Screening crystals of space group Cm by volume per atom

The aim is to find, among 11 crystals of space group Cm, one with a volume per atom of 25.90 Å³, within 0.60 Å³. Candidates are calculated one by one with PBE in VASP 6.6.1.

Known mean atomic masses of the candidates:

| candidate | mean atomic mass (u) |
|---|---|
| GaInBSb3 | 93.44 |
| Al3Ga3BiSb3As2 | 84.52 |
| Si11Ge | 31.80 |
| Zn2Ga3InO8 | 41.62 |
| AlGa2InSe6 | 75.51 |
| Si10GeC | 30.46 |
| Al3Ga2Sb2As2P | 64.47 |
| LuScTa2O8 | 59.15 |
| Ba3PbS2O10 | 52.71 |
| ZnHg2Se2S | 109.43 |
| Ti3VO8 | 26.88 |

The choice draws on earlier results for crystals of space group Cm: there, a higher mean atomic mass usually comes with a larger volume per atom.

1. The search starts with Al3Ga3BiSb3As2, which gives 28.19 Å³.
2. Too high, so the search moves to a lower mean atomic mass and takes Al3Ga2Sb2As2P (64.47 u), which yields 25.48 Å³.

This is the crystal the search was looking for.